### Locating the pressure at which GaInCu2S4 (I-42m) attains a given mean nearest-neighbour distance

At which pressure does the mean nearest-neighbour distance of GaInCu2S4 (I-42m) come to 2.289 Å, within 0.002 Å? This was determined from PBEsol calculations performed in VASP. Runs are available at 0, 1.5, 3, 4.5 and 6 GPa and at no other settings.

We began at 0 GPa, which yielded 2.304 Å. It is known that pressure usually brings the atoms closer together. With the current value too high, the search moved to 1.5 GPa, where the result was 2.290 Å. The result is within the tolerance, and no further runs were needed. In total the search took two runs.